The question here is which of 11 crystals of space group R-3m that contain oxygen has an elastic constant C13 of 83.0 GPa, within 2.0 GPa. The elastic constant C13 is calculated one candidate at a time with MACE-MPA-0 in MACE 0.3.16. The table below gives the formation energy of the candidates, as obtained in earlier calculations.

```
candidate  formation energy (eV/atom)
KBiO2                           −1.47
ScSb5O12                        −1.74
Ca3Zn2O5                        −2.40
ScAl2CNO                        −1.70
ZrHfO4                          −3.55
YSb5O12                         −1.85
Mg6SnO7                         −2.52
RbBiO2                          −1.41
CsBiO2                          −1.35
Mg5Hg2O7                        −2.04
YAuO2                           −2.36
```

In earlier results for crystals of space group R-3m that contain oxygen, crystals with a higher formation energy were mostly found to have a lower elastic constant C13. This is taken into account when selecting the next candidate.

The first candidate is CsBiO2, and its elastic constant C13 comes out as 31.6 GPa.

To bring the value up, we go to a lower formation energy. The candidate Mg5Hg2O7, at −2.04 eV/atom, gives 77.3 GPa.

A straight line through the last two results places the target at a formation energy of about −2.13 eV/atom. The closest remaining candidate is YAuO2 (−2.36 eV/atom), which gives 83.2 GPa.

This is the crystal that was looked for, so the search ends here.